The task is to find the biaxial strain in the (001) plane at which AlAs (zinc blende) has a maximum zone-centre phonon frequency without LO shift of 350.50 cm⁻¹, to within 0.70 cm⁻¹. Each run uses PBE in VASP. Runs can only be done at -1.5, -0.75, 0, +0.75 and +1.5 %. Nothing in between is available.

Starting at 0 %, the calculation returns 345.97 cm⁻¹. This is too low, and a single run does not show which way to go. A second run at +0.75 % gives 343.19 cm⁻¹. Joining the last two results by a straight line gives about -1.22 % for the target. At -1.5 %, the nearest setting, the result is 354.11 cm⁻¹. From a linear estimate through the last two points, the target lies near -0.76 %. The closest available setting, -0.75 %, yields 350.06 cm⁻¹. That is close enough to the target of 350.50 cm⁻¹, so the search stops here after four runs.